This search covers 12 crystals that contain yttrium, and the aim is a band gap of 2.364 eV within 0.200 eV. Candidates are calculated one by one with r2SCAN in the unnamed plane-wave code.

For each candidate, the formation energy is already known from earlier calculations:

| candidate | structure | formation energy (eV/atom) |
|---|---|---|
| Y4InCu3 | Im-3m | −0.289 |
| YAl4N5 | I4/mmm | −1.260 |
| YAlO3 | R-3c | −3.621 |
| Y3AlO | Pm-3m | −1.503 |
| Y3Ga2InN6 | P3m1 | −0.959 |
| Na3Y3Se5S | Cm | −2.029 |
| LuYAl6O12 | P1 | −3.324 |
| Y2ScInN4 | Cm | −1.475 |
| YSc4AlN6 | C2 | −1.904 |
| La3YO | Pm-3m | −1.236 |
| Y3InO | Pm-3m | −1.595 |
| Y2ScGaN4 | Pm | −1.413 |

The choice draws on earlier results for crystals that contain yttrium: those with a higher formation energy mostly show a smaller band gap.

For YAlO3, the first candidate, the band gap comes out as 5.671 eV. The value lies above the target, so the search turns to a higher formation energy and takes Na3Y3Se5S, at −2.029 eV/atom. This gives 2.338 eV. That value lies close enough to 2.364 eV, and this crystal ends the search after two runs.